### Selecting among crystals that contain aluminium by effective hole mass

The task is to find a crystal with an effective hole mass of 2.46 mₑ, within 0.09 mₑ, among 12 crystals that contain aluminium. Each candidate is calculated separately with r2SCAN in the unnamed code.

For each candidate, the band gap is already known from previous calculations. The table below shows these values.

| candidate | band gap (eV) |
|---|---|
| Al4Ga4SiGe3O20 (P1) | 4.02 |
| Al2TeS2 (I4_1md) | 3.12 |
| AlGaP2S8 (C2) | 2.33 |
| AlGa4Sb3AsP (Cm) | 0.81 |
| YAlN2 (P-6m2) | 0.84 |
| AlAuS2 (I-42d) | 1.27 |
| Sc2AlIn2N5 (R-3m) | 1.84 |
| AlGaSiO5 (Pc) | 4.75 |
| Al2Cu2TeS3 (C2) | 1.62 |
| AlGaIn2S6 (R3) | 1.50 |
| Al6As5P (Cm) | 1.80 |
| Zn3AlInO6 (R3m) | 1.87 |

For crystals that contain aluminium, previous results link the two properties. A larger band gap usually comes with a larger effective hole mass. This guides the choice.

The first candidate is AlGa4Sb3AsP. Its effective hole mass comes out as 0.13 mₑ.

The value lies below the target. A larger band gap is called for, and AlGaSiO5, at 4.75 eV, gives 2.44 mₑ.

This meets the target of 2.46 mₑ within the tolerance. The crystal sought has been found after two runs.